The aim here is to find the strain along [010] under uniaxial stress at which BaTiO3 (Amm2) has a minimum direct gap of 3.58 eV, to within 0.01 eV. The runs were done with r2SCAN in Quantum ESPRESSO. The geometries used here come from an earlier relaxation with PBE, not with the method that produced the tabulated values. Calculations are available only at the following settings: 0, +1, +2 and +3 %.

The search begins at 0 %, which gives 3.42 eV. The first run sat at one end of the available settings and its value came out too low. That leaves only the settings on one side, so the next run uses +1 %, which gives 3.51 eV. A straight-line estimate through the last two runs lands at about +1.8 %. Since +2 % is the nearest available setting, that was run next, giving 3.58 eV. The search is finished: the result lies within the tolerance, reached in three runs.

All runs mentioned so far are collected in the following table, in the order they were carried out.

| strain (%) | minimum direct gap (eV) |
|---|---|
| 0 | 3.42 |
| 1 | 3.51 |
| 2 | 3.58 |